### Which of the crystals of space group P3m1 that contain nitrogen has the wanted longitudinal speed of sound

The question was which of these 15 crystals of space group P3m1 that contain nitrogen has a longitudinal speed of sound of 3.541 km/s, give or take 0.300 km/s. I ran the candidates one by one with r2SCAN in VASP. Here is the volume per atom of each candidate from earlier calculations.

\begin{tabular}{lr}
\hline
candidate & volume per atom (Å³) \\
\hline
Ga3P2N & 17.212 \\
AlB2PN2 & 9.561 \\
Al3P2N & 16.845 \\
InAlN2 & 12.938 \\
AlIn3N4 & 14.301 \\
Ga2InN3 & 12.801 \\
Al3AsPN & 17.527 \\
ScGa2N3 & 12.463 \\
AlIn3Sb3N & 28.525 \\
ScAlGaN3 & 9.714 \\
AlIn3As3N & 23.590 \\
MgGeN2 & 11.938 \\
AlBN2 & 8.217 \\
GaAlN2 & 10.916 \\
GaB2PN2 & 9.768 \\
\hline
\end{tabular}

The choice follows a trend seen for crystals of space group P3m1 that contain nitrogen: where the volume per atom is larger, the longitudinal speed of sound is mostly lower.

I started with AlIn3As3N, which gave 4.582 km/s.

That is too high, so I picked a crystal with a larger volume per atom: AlIn3Sb3N, at 28.525 Å³. It gave 3.660 km/s.

That matches 3.541 km/s within the tolerance. This is the one. It took two runs.